The question was at which share of C replaced by Si the density of CN (Pnnm) reaches 3.0 g/cm³, within 0.1 g/cm³. I answered it with r2SCAN+D3(BJ) calculations in the unnamed code. Only 0, 25, 50, 75 and 100 % are available as settings for these runs.

The run at 50 % came first, with 3.2 g/cm³.

Too high, but with only one run I couldn't tell which way to move. A second run at 75 % gave 3.0 g/cm³.

With that, the target of 3.0 g/cm³ is met within the tolerance, and the search is done.